For MnSi (P2_13), the biaxial strain in the (111) plane is changed until the density is 5.73 g/cm³, within 0.01 g/cm³. All runs are done with PBE in Quantum ESPRESSO. Only the values 0, +1, +2 and +3 % can be sampled in the calculations.

The search begins at 0 %, which gives 5.98 g/cm³. The value so far is too high. We know that stretching a crystal usually lowers its density. The next run therefore used +2 %. It gave 5.81 g/cm³. The last two runs, joined by a straight line, point to about +2.9 %. At +3 %, the nearest available setting, the result is 5.73 g/cm³. This meets the target of 5.73 g/cm³ within the tolerance. The search ends.